**Search across crystals that contain phosphorus for a given elastic constant C11**

Which of the 11 crystals that contain phosphorus has an elastic constant C11 of 99.1 GPa, to within 5.0 GPa? The elastic constant C11 is calculated for one candidate at a time with PET-MAD-S 1.6 in UPET. Earlier calculations give the following values of volume per atom for the candidates.

```
candidate      structure  volume per atom (Å³)
Mg2PI               P3m1                  25.2
AlGa4As2P3           R3m                  21.3
CuSiP2             I-42d                  17.7
Ga2PN              P-4m2                  15.5
Nb2Mo2P3C           P3m1                  14.0
Ta2Nb3P5            R-3m                  16.4
LiZnP       half-Heusler                  15.5
Al2BSbP2            P3m1                  19.9
Al4P2S3            P-6m2                  18.8
TaNbP2            P4/mmm                  16.2
Lu4Bi3P            Pm-3m                  27.1
```

The choice of candidate is guided by earlier results for crystals that contain phosphorus: in these, the volume per atom and elastic constant C11 mostly move in opposite directions, so a larger volume per atom points to a lower elastic constant C11. First, LiZnP is calculated, giving 130.8 GPa. Since the value is too high, CuSiP2 is tried next because of its larger volume per atom of 17.7 Å³. Its result is 112.9 GPa. Drawing a straight line through the two most recent results points to a volume per atom near 19.4 Å³. We therefore try Al2BSbP2 (19.9 Å³) and obtain 162.1 GPa. The result for Al2BSbP2 moved away from the target, contrary to the rule of thumb, so the volume per atom does not determine the outcome on its own. The search continues. Since the value is too high, Mg2PI is tried next because of its larger volume per atom of 25.2 Å³. Its result is 97.3 GPa. This crystal meets the target of 99.1 GPa, which concludes the search after four runs.